This search determined the biaxial strain in the (0001) plane at which the volume per atom of FeNi3 (R-3m) equalled 10.536 Å³ within 0.050 Å³, using PET-OMat-S in UPET 0.3.1. At no setting other than -1.5, 0, +1.5 and +3 % was a run possible.

At 0 %, the starting point, the result was 10.977 Å³. It was known that stretching a crystal usually gives it more volume. As the value was too high, -1.5 % was chosen next, and it gave 10.513 Å³.

The target of 10.536 Å³ was thereby met within the tolerance, and the search ended after two runs. By interpolation between the runs, a result of exactly 10.536 Å³ would correspond to about -1.43 %.